**Search of crystals of space group P-3m1 that contain nitrogen for a target bulk modulus**

Candidates: 9 crystals of space group P-3m1 that contain nitrogen. The bulk modulus of each is calculated in turn with PBEsol in Quantum ESPRESSO 7.5 until one reaches 273 GPa within 5 GPa.

Known volumes per atom of the candidates, from earlier calculations, are as follows.

| candidate | volume per atom (Å³) |
|---|---|
| RuMoN2 | 9.7 |
| Sc2AlN3 | 10.2 |
| Y2AlN3 | 12.3 |
| Li2ZrN2 | 10.0 |
| Be2CdN2 | 8.9 |
| Zr2HfN3 | 11.7 |
| Y2InN3 | 13.7 |
| Li6NCl3 | 13.9 |
| Zr2CN4 | 12.3 |

For crystals of space group P-3m1 that contain nitrogen, earlier results show that those with a larger volume per atom mostly have a lower bulk modulus. The next candidate is chosen on this basis.

The search starts with RuMoN2, which gives 365 GPa. The last value is too high. Moving to a larger volume per atom, the next candidate is Zr2HfN3, with 11.7 Å³. It gives 275 GPa. This is the crystal sought, and the search ends.